### Tuning the volume per atom of ScAgSn (P-62m) through the share of Ag replaced by Cd

The share of Ag replaced by Cd is varied until the volume per atom of ScAgSn (P-62m) lies within 0.10 Å³ of 22.02 Å³. The volume per atom is obtained with PBEsol in GPAW. Only the settings 0, 33.3, 66.7 and 100 % are available for calculation.

At 0 %, the first run yields 20.59 Å³. A value that is too low at the end of the range leaves only one direction open. This was the case for the first run. The next run used 66.7 %. The calculation gave 21.68 Å³. The last two runs, joined by a straight line, point to about 88 %. The closest available setting, 100 %, gives 22.27 Å³. The search stops at the neighbouring settings 66.7 % and 100 %. The target of 22.02 Å³ lies between the two results. Neither of them is within the tolerance. We report 100 % as the closest, with 22.27 Å³. A straight-line estimate between the two gives about 86 %.